# A search among crystals of space group R-3m for a chosen transverse speed of sound

Among 12 crystals of space group R-3m, I looked for one with a transverse speed of sound of 2.25 km/s, within 0.10 km/s, calculating the transverse speed of sound with HSE06 in the unnamed code for one candidate at a time. From earlier calculations, the volume per atom of every candidate is already known. The values are as follows.

```
candidate  volume per atom (Å³)
Sc4GaN5                    10.9
Gd2C                       24.0
CuScO2                     12.8
HfZn3Al3                   18.3
ScSiO                      14.6
ScAuO2                     13.8
HfZn3Ga3                   18.2
Ti2Co3Ir3                  12.8
Lu2C                       21.0
Ti3N2                      11.0
TaNb                       18.4
LuSiO                      16.4
```

To choose the next candidate, I relied on earlier results for crystals of space group R-3m: those with a larger volume per atom mostly show a lower transverse speed of sound.

Starting with ScSiO, I obtained a transverse speed of sound of 4.68 km/s.

That is too high, so I took a crystal with a larger volume per atom next: Gd2C, with a volume per atom of 24.0 Å³. It gave 1.91 km/s.

To bring the value up, the next crystal needed a smaller volume per atom. I took Lu2C, with 21.0 Å³, and the result was 2.30 km/s.

This crystal is therefore the one sought, found after three runs.